**Adjusting the shear strain between [001] and [010] to bring Si5GeN8 (Cc) to a target band gap**

Si5GeN8 (Cc): which shear strain between [001] and [010] gives a band gap of 4.248 eV, to within 0.005 eV? Calculations with PBE+D3(BJ) in CP2K 2026.2 should answer this. Geometries: taken from a prior relaxation with PBEsol. We are restricted to 0, +2.25, +4.5 and +6.75 %. Any other setting cannot be run.

At 0 % the result is 4.261 eV. An end setting was used first and its value is too high. Only one side is left to search, and +2.25 % comes next, with 4.248 eV. That meets the target of 4.248 eV within tolerance. No further runs needed.